Among 12 films with (110) faces, one with an electron affinity of 3.63 eV (within 0.20 eV) is sought. Candidates are calculated one after the other with r2SCAN in VASP 6.6.1. Prior to these calculations, the geometries were relaxed using another method, PBEsol.

From earlier calculations, band gap is available for every candidate and is given in the table below.

\begin{tabular}{lrrr}
\hline
candidate & crystal structure & film & band gap (eV) \\
\hline
BAs(110) & – & 14 Å, As at the surface & 0.5 \\
GaSb(110) & zinc blende & 13.0 Å & 0.6 \\
Al2SbAs(110) & – & 9 Å, As at the surface & 1.1 \\
KF(110) & rock salt & 9.4 Å & 5.5 \\
InTe(110) & C2/m & 16.6 Å & 0.3 \\
YScN2(110) & P4/mmm & 11.7 Å & 0.4 \\
MgCdTe2(110) & I-42d & 9.1 Å & 2.5 \\
CsKS(110) & half-Heusler & 5.5 Å & 2.2 \\
Lu2Si2O7(110) & C2/m & 15.8 Å & 4.8 \\
NaBr(110) & rock salt & 8.4 Å & 4.5 \\
BaZnF4(110) & Cmc2\_1 & 8.0 Å & 5.3 \\
Ti3Sn3Se2S10(110) & – & 8 Å, Se at the surface & 0.8 \\
\hline
\end{tabular}

Earlier results for films with (110) faces indicate that those with a larger band gap mostly have a smaller electron affinity, and the choice was guided by this.

1. For KF(110), taken as the first candidate, 0.42 eV is obtained.
2. Too low a value is obtained, so the search moves to a smaller band gap. Al2SbAs(110), at 1.1 eV, gives 4.17 eV.
3. Taking the last two results as a straight line, the target corresponds to a band gap of roughly 1.7 eV. CsKS(110) (2.2 eV) is the nearest remaining candidate, and 0.90 eV is obtained for it.

No crystal meeting the criterion was identified in three runs. The required band gap is estimated to lie between 1.1 eV and 2.2 eV, judging from the results obtained and the rule followed in the search. None of the candidates not yet computed has a value in that range. The best result was recorded for Al2SbAs(110): 4.17 eV.